Finding the biaxial strain in the (010) plane that gives SiGe4SnPb2 (Amm2) the wanted mean nearest-neighbour distance

At what biaxial strain in the (010) plane does the mean nearest-neighbour distance of SiGe4SnPb2 (Amm2) come to 2.6015 Å (within 0.0020 Å)? To find out, we ran PBE calculations in the unnamed code. The available settings are -1.5, -0.75, 0, +0.75 and +1.5 %, and no others can be run.

The first run, at 0 %, gives 2.5928 Å. So far the result is too low. The physics helps here: stretching a crystal usually moves its atoms apart. Following that, we go to +0.75 %, which gives 2.6007 Å. This falls inside the tolerance, so the search is finished.